# The biaxial strain in the (0001) plane at which La2O3 (P-3m1) reaches a given volume per atom

The question here is what biaxial strain in the (0001) plane brings the volume per atom of La2O3 (P-3m1) to 16.673 Å³, within 0.009 Å³. Runs with SevenNet-0 in SevenNet are used to find it. Calculations exist at -0.5, 0, +0.5 and +1 %. Settings in between were not run.

The first setting tried is 0 %, and the result is 16.616 Å³.

The current value is too low, and stretching a crystal usually gives it more volume. The search therefore moves to +0.5 %, which gives 16.674 Å³.

This is within the tolerance, and the search ends after two runs.

Interpolated between the runs, the point where the value is exactly 16.673 Å³ lies at about +0.491 %.